## Screening crystals that contain tin for a chosen value of the effective hole mass

We have 9 crystals that contain tin and want one with an effective hole mass of 2.8 mₑ, give or take 0.1 mₑ. The effective hole mass is obtained from rev-vdW-DF2 calculations in CP2K, for one candidate after another. For reference, the table below lists the minimum direct gap of every candidate, taken from earlier calculations.

| candidate | structure | minimum direct gap (eV) |
|---|---|---|
| SiSn | zinc blende | 0.455 |
| ZrSn2S6 | P-3m1 | 1.414 |
| GeSnS2 | R3m | 0.335 |
| Zr3SnO8 | Amm2 | 2.818 |
| SnSeS | Pm | 0.686 |
| SnBrCl | Cmmm | 2.062 |
| Ge2Sn2Se3S | Pm | 0.817 |
| Si2SnO6 | C2 | 3.434 |
| Ge3SnTeSe3 | Pm | 0.567 |

Earlier results for crystals that contain tin show that those with a larger minimum direct gap mostly have a larger effective hole mass. This guides the choice of the next candidate.

We start with SiSn, whose effective hole mass comes out as 0.1 mₑ.

That is too low, so next we take a crystal with a larger minimum direct gap: Si2SnO6, whose minimum direct gap is 3.434 eV. It gives 2.8 mₑ.

The result for Si2SnO6, 2.8 mₑ, lies within the tolerance, so we stop here.